**Which of the crystals that contain ruthenium reaches a target maximum zone-centre phonon frequency without LO shift**

The question is which of 12 crystals that contain ruthenium has a maximum zone-centre phonon frequency without LO shift of 368.4 cm⁻¹, to within 20.0 cm⁻¹. We answer it with MACE-MPA-0 calculations in MACE 0.3.16, one candidate at a time.

For each candidate, the mean nearest-neighbour distance is known from earlier calculations and appears in the table below.

| candidate | structure | mean nearest-neighbour distance (Å) |
|---|---|---|
| TaCoIrRu | Pmmm | 2.70 |
| CoRu2Sn | Heusler | 2.67 |
| HfRuPb2O6 | P4mm | 2.14 |
| HfRuSi | half-Heusler | 2.61 |
| Co5Ru3Si8 | Cm | 2.34 |
| NiRu2 | P-3m1 | 2.62 |
| Pt2Ru3 | P-3m1 | 2.56 |
| PdIrRuSi6 | P3m1 | 2.45 |
| Sr2RuPbO6 | I4/m | 2.14 |
| RbRu2BiO6 | P4/mmm | 2.14 |
| TaAlAgRu | F-43m | 2.74 |
| HfTiRuN3 | P3m1 | 2.11 |

Among crystals that contain ruthenium, a larger mean nearest-neighbour distance mostly goes with a lower maximum zone-centre phonon frequency without LO shift in earlier results. We use this trend to choose the next candidate.

The first candidate, HfRuPb2O6, gives 720.4 cm⁻¹. The value exceeds the target, and we choose HfRuSi, whose mean nearest-neighbour distance is larger at 2.61 Å. It gives 245.6 cm⁻¹. The straight line through the last two results meets the target at a mean nearest-neighbour distance of about 2.49 Å, so PdIrRuSi6, with 2.45 Å, comes next. It gives 323.8 cm⁻¹. A linear estimate from the last two points suggests a mean nearest-neighbour distance near 2.36 Å. The closest remaining candidate is Co5Ru3Si8, at 2.34 Å, giving 390.9 cm⁻¹. Search terminated without result. From the results so far and the search rule, the sought crystal should have a mean nearest-neighbour distance between 2.34 Å and 2.45 Å. None of the untried candidates falls in this interval. Closest value obtained: 390.9 cm⁻¹, for Co5Ru3Si8.